The aim is to find, among 14 crystals that contain antimony, a crystal whose mean nearest-neighbour distance is 2.174 Å within 0.040 Å. We use SevenNet-0 in SevenNet 0.13.0 and calculate one candidate at a time.

The known mean atomic mass of each candidate is given in the following table.

| candidate | mean atomic mass (u) |
|---|---|
| SbAsO4 (Pnna) | 43.4 |
| GaIn4Sb4As (Imm2) | 109.1 |
| PdSb2 (Pa-3) | 116.6 |
| Al8Sb4AsP3 (R3m) | 54.4 |
| CuSbTe2 (R-3m) | 110.1 |
| GaIn4Sb3As2 (Cm) | 104.4 |
| Al2Ga3InSb6 (C2) | 92.4 |
| InSb (wurtzite) | 118.3 |
| Ga2SbP (Pmm2) | 73.0 |
| Zn3Sb2P4 (P-43m) | 62.6 |
| CoSb3 (Im-3) | 106.1 |
| Al4SbAs3 (R3m) | 56.8 |
| Li3SbO4 (I4/mmm) | 25.8 |
| TaSbO5 (Cmcm) | 54.7 |

In earlier results for crystals that contain antimony, a higher mean atomic mass usually came with a larger mean nearest-neighbour distance. The search makes use of this. For SbAsO4, the first candidate, the mean nearest-neighbour distance is 1.923 Å. This is too low, so we go to a crystal with a higher mean atomic mass: Ga2SbP, whose mean atomic mass is 73.0 u. It gives 2.498 Å. From the last two results, a linear estimate suggests a mean atomic mass of about 56.3 u. We take Al4SbAs3, the nearest remaining crystal at 56.8 u, and get 2.490 Å. The result is above the target. Next is Al8Sb4AsP3, with a lower mean atomic mass of 54.4 u, which gives 2.456 Å. The search ends here without a match. Going by the results so far and the rule that guided the search, the crystal we want should have a mean atomic mass between 43.4 u and 54.4 u, but none of the candidates we have not yet tried falls in that range. The closest result was that of SbAsO4, at 1.923 Å.